At what strain along [100] under uniaxial stress does the density of LaGa2Ag3O6 (C2/m) come to 7.038 g/cm³, within 0.007 g/cm³? Calculations with PBEsol in the unnamed plane-wave code provide the answer. I could run the calculations only at the following settings: -2, -1, 0, +1 and +2 %.

I began at 0 %, which gave 7.002 g/cm³. It is known that stretching a crystal usually lowers its density. Because the current value was too low, this pointed to -2 % as the next setting, and the run there gave 7.068 g/cm³.

The last two runs, joined by a straight line, point to about -1.1 %. I therefore calculated at -1 % and obtained 7.036 g/cm³. This is within the tolerance, so the search ended there after three runs.